We want to know the share of Mg replaced by Cd at which MgTe (R3m) has a volume per atom of 33.8 Å³, to within 0.1 Å³. The runs below were done with r2SCAN in the unnamed code. Results can be looked up for the settings 0, 16.7, 66.7, 83.3 and 100 %, but not for any intermediate setting.

At 100 %, the first run gives 35.3 Å³. With the first run at the edge of the range and its value too high, there is just one direction left. We continue with 66.7 % and obtain 34.8 Å³.

From a linear estimate based on the last two runs, the target should lie at about 0 %. Running at 0 %, the closest available setting, gives 33.8 Å³. That is close enough to the target of 33.8 Å³, and the search ends after three runs.